### Finding the biaxial strain in the (001) plane that gives InN (rock salt) its target mean nearest-neighbour distance

This memo tracks a search: for InN (rock salt), what biaxial strain in the (001) plane brings the mean nearest-neighbour distance to 2.305 Å within 0.003 Å? Each run uses WC in SIESTA. For this study, runs are limited to -2.4, -1.6, -0.8 and 0 %, with nothing in between.

Our first run is at 0 %. It comes out at 2.342 Å. So far the result is too high. We know that stretching a crystal usually moves its atoms apart, so that points to −1.6 % as the next setting. It gives 2.304 Å. That is inside the tolerance, so the search stops here after two runs.